### Finding the strain along [100] under uniaxial stress that gives NbMnP (Pnma) the volume per atom I want

The aim is to locate the strain along [100] under uniaxial stress for which the volume per atom of NbMnP (Pnma) comes to 13.195 Å³ within 0.007 Å³, using PET-OMat-S in UPET. We can run the calculation at -1, -0.5, 0, +0.5 and +1 % and at no other setting.

Starting at -0.5 %, the calculation yields 13.133 Å³. Because stretching a crystal usually gives it more volume, a result that is too low points toward +0.5 %. Running that setting gives 13.213 Å³. The target is bracketed by the runs at -0.5 % and +0.5 %. Trying 0 %, which lies between the two, gives 13.195 Å³. The result is within the tolerance, which ends the search after three runs.